Searching films that contain sulfur for a target work function

Search over 13 films that contain sulfur for a work function of 2.90 eV, within 0.10 eV. One PBE calculation per candidate, run in SIESTA.

Earlier calculations give the mean nearest-neighbour distance of each candidate:

| candidate | crystal structure | film | mean nearest-neighbour distance (Å) |
|---|---|---|---|
| MgHgS2(110) | – | 11 Å, Hg at the surface | 2.6345 |
| TlNi2S2(101) | – | 7 Å, S at the surface | 2.3789 |
| Ni3S2(0001) | R32 | 7.0 Å | 2.2298 |
| Mg2HgPbS4(110) | – | 11 Å, Pb at the surface | 2.6391 |
| Ir5S2O8(100) | – | 11 Å, S at the surface | 2.0100 |
| Al4P2TeS2(11-20) | – | 8 Å, Te at the surface | 2.4416 |
| TlNi2SeS(101) | – | 7 Å, Se at the surface | 2.4045 |
| KCrS2(11-20) | R-3m | 3.6 Å | 2.5172 |
| TiS2(001) | Fd-3m | 7.2 Å | 2.3546 |
| V2SeS(11-20) | – | 7 Å, S at the surface | 2.4270 |
| Sn2SO3(010) | – | 12 Å, S at the surface | 2.1209 |
| NiS(11-20) | NiAs type | 6.8 Å | 2.2463 |
| Rb2PtS2(100) | Immm | 5.5 Å | 2.6965 |

Among films that contain sulfur, a larger mean nearest-neighbour distance has mostly gone with a smaller work function in earlier results. The search uses this to pick candidates.

First candidate: Ni3S2(0001), work function 4.99 eV. Too high. Mg2HgPbS4(110), whose mean nearest-neighbour distance is 2.6391 Å, is larger in mean nearest-neighbour distance and gives 3.03 eV. A straight line through the last two results puts the target at a mean nearest-neighbour distance of about 2.6662 Å. Nearest remaining: Rb2PtS2(100) (2.6965 Å), which gives 2.90 eV. This crystal is the one that was looked for, and the search ends.